**Screening crystals that contain zirconium by effective electron mass**

The search covers 11 crystals that contain zirconium, looking for an effective electron mass of 0.44 mₑ give or take 0.04 mₑ. Each candidate is calculated in turn, with LDA in SIESTA.

From earlier calculations, the candidates have the following values of band gap.

\begin{tabular}{lrr}
\hline
candidate & structure & band gap (eV) \\
\hline
SrZrAl2O6 & I-42m & 2.778 \\
BaSrZr2O6 & Pmm2 & 3.165 \\
ZrSi3Ge2N8 & C2/m & 0.966 \\
Zr3GeO8 & Amm2 & 2.392 \\
MgZr4ZnO10 & Amm2 & 4.178 \\
Zr3HfO8 & Amm2 & 3.958 \\
Zr3HfSe8 & P-43m & 0.396 \\
Sr2ZrSnO6 & C2/m & 3.837 \\
ZrPbSeO2 & P4/mmm & 0.971 \\
ZrTi2Pb3O9 & Cmmm & 1.993 \\
ZrSi3C4 & P3m1 & 0.475 \\
\hline
\end{tabular}

Earlier results for crystals that contain zirconium show that those with a larger band gap mostly have a larger effective electron mass. This guides the choice here, though the rule is drawn from crystals that contain zirconium only.

Zr3GeO8 is calculated first and gives 0.74 mₑ. Above the target, so the search moves to a smaller band gap. ZrPbSeO2, with 0.971 eV, gives 0.12 mₑ. A straight line through the last two results puts the target at a band gap of about 1.704 eV. Of those left, ZrTi2Pb3O9 comes nearest (1.993 eV) and gives 0.65 mₑ. The search stops here without a result. The target was 0.44 mₑ. Going by the rule and the values gathered, the band gap should lie between 0.971 eV and 1.993 eV, yet no candidate still to be tried falls within those bounds. ZrTi2Pb3O9 came closest, at 0.65 mₑ.